### Tuning the strain normal to the plane of Ni7PdSiGe7 (Pm) by biaxial strain in the (001) plane

Goal: a strain normal to the plane of -0.714 % (within 0.200 %) for Ni7PdSiGe7 (Pm), reached by changing the biaxial strain in the (001) plane. Calculations were done with PBE in VASP 6.6.1. Calculations could be set up at -1.6, -0.8, +0.8 and +1.6 % and at no other settings.

Starting at +1.6 %, we obtained -1.725 %.

Because a crystal that is stretched in a plane usually gets thinner across it and the last result was too low, the next setting followed directly: +0.8 %. Its run gave -0.842 %.

That result met the target of -0.714 %, and no further runs were made.